# A wanted maximum zone-centre phonon frequency without LO shift among crystals of three elements

Which of 14 crystals of three elements has a maximum zone-centre phonon frequency without LO shift of 287.4 cm⁻¹, within 10.0 cm⁻¹? Candidates are calculated one by one with PBE in GPAW 26.7.0.

Candidates and their mean nearest-neighbour distance, from earlier calculations:

| candidate | mean nearest-neighbour distance (Å) |
|---|---|
| HgZnTe2 (R3m) | 2.725 |
| ZnCo2Ge (Heusler) | 2.488 |
| InAgSe2 (I-42d) | 2.649 |
| SrMgBr4 (R-3m) | 2.850 |
| NaAgCl2 (P4/mmm) | 2.812 |
| Mg4Te3Se (P-43m) | 2.700 |
| BaZrSe3 (P6_3/mmc) | 2.877 |
| LaLuO3 (P2_1/m) | 2.260 |
| Ag3BrCl2 (P-6m2) | 2.831 |
| Li3BrCl2 (P-6m2) | 2.628 |
| Si3Ge4Sn (Pmm2) | 2.457 |
| LaAl3Ni (I4mm) | 2.566 |
| LiGaSe2 (R3m) | 2.411 |
| LuH2Cl (P6/mmm) | 2.263 |

For crystals of three elements, a larger mean nearest-neighbour distance has mostly come with a lower maximum zone-centre phonon frequency without LO shift in earlier results, and the choice uses this.

Starting with LaAl3Ni gives 307.7 cm⁻¹. Too high. A crystal with a larger mean nearest-neighbour distance comes next: Li3BrCl2, at 2.628 Å. It gives 401.1 cm⁻¹. Mean nearest-neighbour distance pointed one way, but the result for Li3BrCl2 went the other. The rule of thumb has limits. To bring the value down, the next candidate has a larger mean nearest-neighbour distance: Mg4Te3Se (2.700 Å). It returns 282.7 cm⁻¹. With this result, the crystal sought is identified.